# Search for the biaxial strain in the (0001) plane that gives SiC (wurtzite) a target density

At which biaxial strain in the (0001) plane does SiC (wurtzite) have a density of 3.01 g/cm³? A deviation of up to 0.01 g/cm³ is accepted. The search uses PBE calculations run in SIESTA. Only the settings 0, +1, +2 and +3 % are available for runs.

A first run at 0 % gives 3.12 g/cm³. Status: the value is too high. Known relation: stretching a crystal usually lowers its density. Next setting: +2 %. Result: 3.01 g/cm³. The condition is fulfilled. No further runs are needed.